At which number of layers does the band gap of HfS2 (CdI2 type) reach 1.98 eV, within 0.01 eV? We answer this with HSE06@PBE calculations in GPAW. The crystal structures were relaxed beforehand with another method, PBE+D3(BJ). Keep in mind that runs can be done at 1, 2, 3 and 4 layers and nowhere in between.

A first run at 2 layers gives 2.04 eV. This is above the target, but one point does not give a direction. A second run at 1 layer gives 2.13 eV. The result moved away from the target. The next run is on the other side, at 3 layers, and gives 2.00 eV. That step went the right way but not far enough, so we go on to 4 layers. It gives 1.98 eV. So the answer is 4 layers, where the result is 1.98 eV. That took four runs.